From a set of 14 crystals of space group Cm, a crystal with a maximum zone-centre phonon frequency without LO shift of 700.1 cm⁻¹, allowing a deviation of 30.0 cm⁻¹, is to be found. Each candidate is calculated individually in the unnamed code at the PBE level. Below, each candidate is listed with its bulk modulus from earlier calculations.

\begin{tabular}{lr}
\hline
candidate & bulk modulus (GPa) \\
\hline
In4SbAs2P & 46.85 \\
GaIn2Sb2As & 42.81 \\
AlGa4InN6 & 165.86 \\
Al4As2PN & 84.90 \\
Al4SbAs2P & 64.52 \\
Ga4SbAs2P & 58.44 \\
Y2HfGeO7 & 112.94 \\
AlGaInN3 & 157.02 \\
Si5Sn2C & 79.42 \\
Na2Au2GePb & 41.82 \\
Si2Ge3Pb & 54.96 \\
AlGa5N6 & 176.10 \\
In2SiGeO7 & 129.55 \\
Al5Sb2As2P & 61.22 \\
\hline
\end{tabular}

For crystals of space group Cm, it is known from earlier results that a higher bulk modulus is mostly accompanied by a higher maximum zone-centre phonon frequency without LO shift. This trend is used to select the next candidate.

1. A first calculation is made for AlGa4InN6, yielding 667.2 cm⁻¹.
2. This result is below the target, so a crystal with a higher bulk modulus is taken next: AlGa5N6, whose bulk modulus is 176.10 GPa. It gives 709.4 cm⁻¹.

The search ends here, since this crystal reaches the target of 700.1 cm⁻¹ within the tolerance after two runs.